# Share of Se replaced by S and the band gap of WMo3Te2Se6 (Pm)

The task is to find the share of Se replaced by S that brings the band gap of WMo3Te2Se6 (Pm) to 0.59 eV. A deviation of up to 0.03 eV is accepted. We use PBE+D3(BJ) in GPAW 26.7.0. Only the settings 0, 33.3, 50, 83.3 and 100 % are available for runs.

A first run at 100 % gives 0.21 eV.

The search started from an extreme setting. That run gave a value that was too low. All remaining settings therefore lie on one side. The next choice was 50 %, which gave 0.59 eV.

This is within the tolerance, and the search ends.